Aim of this experiment: find the share of Ni replaced by Au that brings the lattice parameter a of Fe3Ni5 (P2/m) to 4.58 Å (tolerance 0.02 Å). Method: LDA, as implemented in VASP 6.6.1. Keep in mind that calculations are possible at 0, 40, 60, 80 and 100 % and at no other settings.

Run 1 is made at 60 %. Result: 4.50 Å. The value is below the target. A single run does not show the direction, so we try 40 % next and obtain 4.39 Å. The last two runs, joined by a straight line, point to roughly 75 %. At 80 %, the nearest setting available, the result is 4.58 Å. The target is reached within the tolerance after three runs, and the search is complete.